**Picking one of the crystals that contain antimony by its mean nearest-neighbour distance**

Among 12 crystals that contain antimony, we look for a mean nearest-neighbour distance of 2.83 Å. Anything within 0.02 Å will do. The mean nearest-neighbour distance comes from PBEsol calculations in VASP, done for one candidate after another.

We already know the mean atomic mass for every candidate. Here it is:

| candidate | mean atomic mass (u) |
|---|---|
| Al3SbAsP (P3m1) | 51.4 |
| Sb2POF (P4/nmm) | 61.9 |
| In4Sb3N (P-43m) | 104.8 |
| Cs5Sr2Sb3 (I4/mmm) | 120.5 |
| MnNi2Sb (P4/mmm) | 73.5 |
| AlSb2As3 (P3m1) | 82.5 |
| Al2Ga3In4BSb10 (C2) | 97.5 |
| La2GaAu4Sb (R-3m) | 157.1 |
| HgSbAs (R3m) | 132.4 |
| K2AgSbCl6 (Fm-3m) | 52.1 |
| AlGa5SbAs5 (P3m1) | 72.7 |
| GaIn4Sb2P3 (R3m) | 86.5 |

We can use a trend seen in crystals that contain antimony. Those with a higher mean atomic mass mostly have a larger mean nearest-neighbour distance.

We start with GaIn4Sb2P3. The result is 2.58 Å. Since the value is too low, a crystal with a higher mean atomic mass is chosen next. This is In4Sb3N, with 104.8 u, and it gives 2.46 Å. This is a setback. In4Sb3N took us away from the target, against the rule of thumb. The mean atomic mass alone does not decide the result. We go on. With the result below the target, the search moved to La2GaAu4Sb, whose mean atomic mass is higher at 157.1 u, and obtained 2.90 Å. Too high, so the next pick has a lower mean atomic mass. That is HgSbAs, at 132.4 u, and it comes out at 2.83 Å. So this is the crystal that matches the target of 2.83 Å. The search ends.